Finding the biaxial strain in the (0001) plane that gives AlGa2As3 (P3m1) the wanted density

This page tracks a search: what biaxial strain in the (0001) plane brings the density of AlGa2As3 (P3m1) to 4.65 g/cm³, to within 0.01 g/cm³? The calculations use PBEsol in GPAW. The workflow accepts only 0, +0.8, +1.6 and +2.4 % as settings, so the answer has to come from this list.

Our first run uses 0 % and returns 4.71 g/cm³. With the value too high, we turn to +1.6 %, because stretching a crystal usually lowers its density. This run gives 4.60 g/cm³. Fitting a straight line to the last two runs puts the target near +0.87 %. We take +0.8 %, the closest setting, which yields 4.65 g/cm³. This meets the target of 4.65 g/cm³ within the tolerance, which ends the search after three runs.